Selection of a crystal by ionisation energy from films with (100) faces

The search concerns 12 films with (100) faces, of which one with an ionisation energy of 10.904 eV (within 0.100 eV) is wanted. Each ionisation energy is calculated separately with HSE06@PBE in GPAW 26.7.0. Relaxation of the structures had been carried out beforehand with PBE. The candidates are listed below together with their band gap, taken from earlier calculations.

```
candidate       crystal structure                    film  band gap (eV)
GeSe2(100)                   Fdd2                   6.9 Å           1.75
AlGaO3(100)                  C2/m                   5.2 Å           3.96
HfGeO4(100)                 I-4m2                   3.9 Å           4.75
KClO3(100)                   Pnma                   6.9 Å           6.93
Nb2O5(100)                   C2/m                  12.9 Å           3.50
Mg3ZnO4(100)                    –  8 Å, Mg at the surface           4.00
MgZnF4(100)                     –  13 Å, F at the surface           6.59
LiSiNO(100)                Pca2_1                   7.9 Å           4.93
ZrGeO4(100)                 I-4m2                   3.9 Å           4.86
Ta2O5(100)                   Cmmm                   5.8 Å           4.14
AlGa2As2P(100)               Imm2                   6.0 Å           1.04
Si4GeSn(100)                 Imm2         4.0 Å, H-capped           2.26
```

The choice is guided by earlier results for films with (100) faces, in which those with a larger band gap mostly have a higher ionisation energy.

For AlGa2As2P(100), taken first, the ionisation energy is found to be 5.652 eV.

This is too low, so a crystal with a larger band gap is taken next: MgZnF4(100), with 6.59 eV. It gives 10.857 eV.

This crystal is therefore the one sought, and the search is ended.